## Screening of point defects in crystals that contain silicon for a target maximum gap near the Fermi level

From 13 point defects in crystals that contain silicon, a crystal with a maximum gap near the Fermi level of 5.37 eV, within 0.10 eV, was sought. Each candidate was calculated individually with PBE in GPAW. The distance to the site's neighbours of each candidate, known from earlier calculations, is listed below.

```
candidate  crystal structure                      defect  mean distance to neighbours (Å)
Si2N2O                Cmc2_1                      25% Bi                             2.21
Si3Ge                   P3m1  Al-doped, cell of 48 atoms                             2.44
SiC7                   P-43m   P-doped, cell of 32 atoms                             1.87
Si2Ge                     Cm  As-doped, cell of 36 atoms                             2.46
VCoSi           half-Heusler                    12.5% Ti                             2.40
Si7Ge5                    Cm  Ga-doped, cell of 24 atoms                             2.43
SiO2                  P3_121  Al-doped, cell of 27 atoms                             1.75
SiGeSe2S2                 C2  Te-doped, cell of 36 atoms                             2.55
SiGe                    Pmm2  As-doped, cell of 32 atoms                             2.47
Si3Ge4                   R3m  Sn-doped, cell of 42 atoms                             2.59
Zr2SiGeO8                I-4  Ta-doped, cell of 48 atoms                             2.18
Si4GeC5                I-4m2  Al-doped, cell of 50 atoms                             1.99
SiSnC2                  P3m1                      25% Ga                             2.08
```

Candidates were selected using the trend found earlier for point defects in crystals that contain silicon: a larger distance to the site's neighbours mostly came with a smaller maximum gap near the Fermi level.

Starting with Sn-doped Si3Ge4, we obtained 0.40 eV. Since the value fell short of the target, the next candidate had a smaller distance to the site's neighbours. This was Al-doped SiO2 (1.75 Å), which gave 5.34 eV. This crystal was therefore the one sought, and the search ended.